The question is which biaxial strain in the (001) plane brings the band gap of PbO (P4/nmm) to 1.41 eV within 0.01 eV. It is answered by runs with r2SCAN+D3(BJ) in VASP 6.6.1. Runs are possible only at -1.5, -1, -0.5 and 0 %.

The first run, at 0 %, gives 1.52 eV. The first run used an end setting. Its result is too high. So the remaining candidates all lie on one side. The run at -0.5 % comes next. It yields 1.49 eV.

By a straight line through the last two results, the target lies at about -1.83 %. The nearest setting available is -1.5 %. There the result is 1.42 eV. The result is close enough to the target. No further runs are needed.

Below is every run from this search, earliest first.

```
strain (%)  band gap (eV)
0                    1.52
-0.5                 1.49
-1.5                 1.42
```